# Setting the mean nearest-neighbour distance of Ba2HfTiO6 (P4/mmm) by adjusting the biaxial strain in the (001) plane

Using PET-MAD-S 1.6 as run in UPET 0.3.1, calculations are performed for Ba2HfTiO6 (P4/mmm) at several values of the biaxial strain in the (001) plane until its mean nearest-neighbour distance lies within 0.0010 Å of 2.1819 Å. Only the settings -0.75, 0, +0.75 and +1.5 % are available for the runs.

As a starting point, a run at −0.75 % yields 2.1726 Å. Stretching a crystal usually moves its atoms apart, as is known from physics. With the current value too low, this fixes the side on which the next setting lies, and +0.75 % was therefore run. Its result was 2.1910 Å. By a linear estimate from the two most recent runs, the target lies at about +0.01 %. The calculation at the nearest available setting, 0 %, gives 2.1825 Å. With this result the target of 2.1819 Å is met within the tolerance, and the search ends.